Finding a suitable maximum atomic spin moment among crystals of space group Immm

We ask which of 15 crystals of space group Immm has a maximum atomic spin moment of 4.3 μB, within 0.2 μB. The maximum atomic spin moment is calculated with PBE+U in VASP 6.6.1, one candidate at a time. As a starting point, the following table gives the volume per atom of each candidate, taken from earlier calculations.

```
candidate    volume per atom (Å³)
CaNi2O3                     10.80
Eu12Rh5Sb                   30.53
GdRuSiGe                    18.85
BaSr2Mn2O5                  16.10
MnAgF5                      14.96
Gd6GaPt2                    27.10
GdZn2In4Cu6                 16.94
SrCa2Fe2O5                  13.77
GdTl6Fe6                    18.77
Gd3Fe4Ge4                   17.88
SrCa2Co2O5                  13.38
EuAl4Ga2Pt6                 16.91
Sr2Fe2CuO5                  13.35
Cr2CoTeO6                   12.01
SrCaCr4O8                   13.54
```

Among crystals of space group Immm, a larger volume per atom has mostly gone together with a larger maximum atomic spin moment in earlier results, and the search makes use of this.

A first calculation on CaNi2O3 yields 1.8 μB.

That falls short of the target, which points to a larger volume per atom. The next candidate is Gd3Fe4Ge4 (17.88 Å³), and it yields 7.0 μB.

The last two results, joined by a straight line, point to a volume per atom of about 14.20 Å³. We take SrCa2Fe2O5, whose volume per atom of 13.77 Å³ is closest, and obtain 3.7 μB.

A linear estimate from the last two results suggests a volume per atom near 14.52 Å³. The closest remaining candidate is MnAgF5, with 14.96 Å³, which yields 3.5 μB.

For MnAgF5, the value moved the wrong way despite its volume per atom, which shows that other factors play a part. The search goes on. Being below the target, this result leads us to GdZn2In4Cu6, which has a larger volume per atom of 16.94 Å³. The calculation returns 6.9 μB.

Fitting a straight line to the last two results places the target at a volume per atom of about 15.43 Å³. Among those left, BaSr2Mn2O5 with 16.10 Å³ comes closest, and the calculation returns 4.3 μB.

Since this result falls within the tolerance, this is the crystal that was sought, found after six runs.